### Finding the share of Cl replaced by Br that gives Cs2InBiCl6 (Fm-3m) the wanted density

The question here is what share of Cl replaced by Br brings the density of Cs2InBiCl6 (Fm-3m) to 3.594 g/cm³, to within 0.030 g/cm³. Calculations with PBE in VASP 6.6.1 answer it. The runs are limited to the following settings: 0, 16.7, 66.7, 83.3 and 100 %.

Starting point 0 %, result 3.531 g/cm³.

First run: an extreme setting, and the value is too low. There is nothing further out in that direction, so the search moves the other way. 66.7 % gives 3.956 g/cm³.

A straight line through the last two runs reaches the target at about 10 %. The nearest available setting is 16.7 %, which gives 3.609 g/cm³.

So 16.7 % it is, with 3.609 g/cm³, close enough to 3.594 g/cm³. That took three runs.